At which strain along [010] under uniaxial stress does the volume per atom of Si5GeN8 (Pm) reach 10.846 Å³, within 0.020 Å³? Calculations with PBE in the unnamed plane-wave code answer this. The available settings are -1.5, 0, +1.5 and +3 %, and no other values can be run.

The first run, at +1.5 %, gives 11.061 Å³. The value so far is too high. Since stretching a crystal usually gives it more volume, the next setting to try is -1.5 %, which gives 10.853 Å³. Since this value lies within the tolerance, no further run is needed.